This search asks at which pressure Ga2InBN4 (Cm) reaches a band gap of 1.270 eV, within 0.008 eV. VASP with PBEsol supplies the values. Only the settings 0, 5, 10 and 20 GPa are available for a run, and the search stays within them.

We start at 0 GPa and obtain 1.108 eV.

The search starts at the end of the available range, but the value there is too low. As a result, every remaining candidate lies on one side, and 10 GPa comes next. It yields 1.208 eV.

A linear estimate gives about 16.2 GPa. Since 20 GPa is the nearest available setting, we run it and get 1.273 eV.

This meets the target of 1.270 eV within the tolerance, after three runs in total.